The question addressed was at what shear strain between [001] and [110] the band gap of SrTiO3 (cubic perovskite) would be 1.80 eV, with a tolerance of 0.01 eV. It was answered by a series of vdW-DF-C09 calculations in SIESTA. The calculations were restricted to 0, +1.5, +3 and +4.5 %, and no other settings were available.

The initial setting was 0 %, for which 1.84 eV was obtained. Because the opening run sat at an extreme of the range and its result exceeded the target, the search continued from the one side left open. Setting +3 % was tried next and yielded 1.75 eV. A linear estimate put the target at approximately +1.3 %. The closest setting that could be used was +1.5 %, where the result was 1.80 eV. The value was within the tolerance, so the search concluded after three runs.